Sought: the strain along [010] under uniaxial stress at which PdPtGe2 (P2_1/m) has a uniaxial stress of 0.9 GPa, within 0.2 GPa. Calculations with PET-OMat-S in UPET. Only the settings -3, -1.5, +1.5 and +3 % are available for runs.

First run at +3 % gives 2.1 GPa. It is known that more stretching needs more tensile stress. With the value too high, this favours +1.5 %, which gives 1.0 GPa. The search is complete after two runs, as this result lies within tolerance.